Using Quantum ESPRESSO and PBEsol, we look for the pressure at which the calculated Young's modulus of Li2O (antifluorite) equals 188.8 GPa, allowing a deviation of 2.0 GPa. Only 0, 2.5, 5 and 10 GPa are available as settings for the runs, and any answer must be chosen from among them.

A first run at 0 GPa gives a value of 166.0 GPa. Run one took an extreme setting and fell short. Settings on one side are all that is left. Trying 5 GPa gives 190.1 GPa. Since the value now falls within the tolerance, no further runs are needed, and the search finishes after two runs. For an exact value of 188.8 GPa, interpolation between the runs gives a setting of about 4.73 GPa.